Which of these 10 films with (101) faces that contain platinum has a surface energy of 1.325 J/m², within 0.060 J/m²? We find out by calculating one candidate after another with PET-OMat-S in UPET 0.3.1. Known mean nearest-neighbour distances of the candidates, from earlier calculations:

\begin{tabular}{lrrr}
\hline
candidate & crystal structure & film & mean nearest-neighbour distance (Å) \\
\hline
Pt2Si(101) & I4/mmm & 9.8 Å & 2.42 \\
PtS(101) & P4\_2/mmc & 6.0 Å & 2.27 \\
CoPt(101) & P4/mmm & 10.9 Å & 2.61 \\
AlPt(101) & P4/mmm & 12.8 Å & 2.62 \\
AuPt(101) & P4/mmm & 6.4 Å & 2.72 \\
PdPt(101) & P4/mmm & 13.5 Å & 2.77 \\
Co2Pt3Rh(101) & P4/mmm & 7.9 Å & 2.53 \\
PtSi4(101) & P4/nbm & 5.4 Å & 2.42 \\
V8Pt(101) & I4/mmm & 8.6 Å & 2.48 \\
PtO(101) & P4\_2/mmc & 5.3 Å & 1.91 \\
\hline
\end{tabular}

The choice is guided by earlier results for films with (101) faces that contain platinum, in which a larger mean nearest-neighbour distance mostly meant a higher surface energy.

The first run, for PtO(101), gives 0.680 J/m². Since that is too low, we pick a crystal with a larger mean nearest-neighbour distance, namely PtS(101) at 2.27 Å. It gives 0.613 J/m². That is further off, although the mean nearest-neighbour distance of PtS(101) pointed the other way. So the mean nearest-neighbour distance is only a guide. The search continues. Since that is too low, we pick a crystal with a larger mean nearest-neighbour distance, namely CoPt(101) at 2.61 Å. It gives 1.709 J/m². Linear estimate from the last two results: a mean nearest-neighbour distance of about 2.49 Å. The closest remaining candidate is V8Pt(101) (2.48 Å). Result: 2.592 J/m². V8Pt(101) went the wrong way, against the rule of thumb. The mean nearest-neighbour distance does not decide everything. We continue. Since that is too high, we pick a crystal with a smaller mean nearest-neighbour distance, namely Pt2Si(101) at 2.42 Å. It gives 1.272 J/m². That fits, so the search stops with this crystal after five runs.